Adjusting share of Ni replaced by Fe to bring LuNi2B2C (I4/mmm) to a target mean nearest-neighbour distance

I search for the share of Ni replaced by Fe that gives LuNi2B2C (I4/mmm) a mean nearest-neighbour distance of 1.8216 Å (tolerance 0.0005 Å), calculating with LDA in VASP 6.6.1. My calculations are restricted to 0, 25, 50, 75 and 100 %, so the answer has to come from those runs.

I start at 0 %, which gives 1.8188 Å. Result of the first run too low, and that run used the extreme setting at its end of the range. So I can only move one way. 25 % gives 1.8215 Å. This is close enough to 1.8216 Å, and the search ends.